Question: which biaxial strain in the (001) plane brings the density of Sr3HfRuO7 (I4mm) to 6.277 g/cm³, within 0.009 g/cm³? Method: MACE-MPA-0 in MACE 0.3.16. Runs are available only at -0.8, 0, +0.8 and +1.6 %.

The search starts at 0 %. The result there is 6.343 g/cm³.

The last result was too high. The choice of the next setting follows from the fact that stretching a crystal usually lowers its density. That setting is +0.8 %. It yields 6.281 g/cm³.

That is within the allowed distance from 6.277 g/cm³. The search is complete.